The task is to find the strain along [11-20] under uniaxial stress at which TiZnO3 (R-3) has a band gap of 2.92 eV, within 0.01 eV. I use PBE in VASP for the calculations. You can choose among 0, +0.8, +1.6 and +2.4 %, since these are the settings at which runs can be done.

I begin with +1.6 %, which yields 2.96 eV.

I am above the target and do not yet know in which direction to go. At +2.4 % I get 2.91 eV.

This is close enough. The answer is +2.4 %, with 2.91 eV.